Searching crystals that contain lithium for a wanted maximum zone-centre phonon frequency without LO shift

We look for a maximum zone-centre phonon frequency without LO shift of 171.0 cm⁻¹, within 20.0 cm⁻¹, among 10 crystals that contain lithium, calculating one candidate at a time with PBE in VASP 6.6.1.

We start from the bulk modulus values of the candidates, which come from earlier calculations:

```
candidate   structure  bulk modulus (GPa)
Li2CdPt         F-43m               66.35
LiNi3C          Pm-3m              162.00
Li2TaCo3O8       R-3m              136.49
Ba2Li2AsP        Pmm2               36.01
Cs2LiLaI6       Fm-3m               12.41
LiAg3Br4         C2/m               33.50
Li2CdSiS4         I-4               40.14
Li2MnCoP2       P-4m2               77.88
LiGa2Pt       Heusler              101.88
LiInO2          P-6m2              114.42
```

For crystals that contain lithium, earlier results suggest that the maximum zone-centre phonon frequency without LO shift is mostly higher when the bulk modulus is higher. We let this guide the search.

1. First comes Li2TaCo3O8: 689.5 cm⁻¹.
2. To come down, we choose Cs2LiLaI6, whose bulk modulus is lower, at 12.41 GPa. Its result is 165.2 cm⁻¹.

So this is the crystal we wanted, found after two runs.